Which pressure gives Sb2Te3 (R-3m) the wanted lattice parameter c

Here is how I found the pressure at which Sb2Te3 (R-3m) has a lattice parameter c of 29.029 Å, to within 0.100 Å. All runs were done with PET-MAD-S 1.6+D3(BJ) in UPET. I should add that I can only run the calculations at 0, 2, 4 and 8 GPa and at nothing in between.

The first run, at 0 GPa, gave 31.456 Å. Since the value was too high and pressure usually shortens the lattice parameters, the sensible next step was 4 GPa. It gave 29.724 Å. Going on in the same direction, to 8 GPa, seemed the natural next step, since the last one had not gone far enough. The result there was 28.988 Å. Since this lies within the tolerance, the search was complete after three runs.